This entry searches 13 crystals that contain oxygen for one with a volume per atom of 16.30 Å³, allowing 0.20 Å³. I calculate candidates in turn with r2SCANh, using VASP. The mean atomic mass of each candidate is already known and is listed below.

| candidate | structure | mean atomic mass (u) |
|---|---|---|
| LaSiO | R-3m | 61.00 |
| Sr2NbAlO6 | Fm-3m | 39.11 |
| CeSnO4 | P4/mmm | 53.80 |
| Mg2NbAlO6 | Fm-3m | 26.45 |
| La2O3 | P-3m1 | 65.16 |
| LuSiO | R-3m | 73.02 |
| CeO2 | fluorite | 57.37 |
| KNbO3 | R3m | 36.00 |
| NbAlPb2O6 | Fm-3m | 63.03 |
| HfZnO3 | R-3 | 58.37 |
| Ca2NbAlO6 | Fm-3m | 29.60 |
| SrO | CsCl type | 51.81 |
| TiZnO3 | R-3 | 32.25 |

Among crystals that contain oxygen, the mean atomic mass and the volume per atom have mostly risen together in earlier results: where the mean atomic mass is higher, the volume per atom is usually larger. The search uses this as a guide.

Mg2NbAlO6 is calculated first and gives 10.70 Å³.

The result is below the target. I turn to a crystal with a higher mean atomic mass, HfZnO3 (58.37 u), which gives 11.42 Å³.

The value falls short, so I move to LuSiO, where the mean atomic mass is higher (73.02 u). It gives 16.30 Å³.

That matches the target of 16.30 Å³, and the search stops after three runs.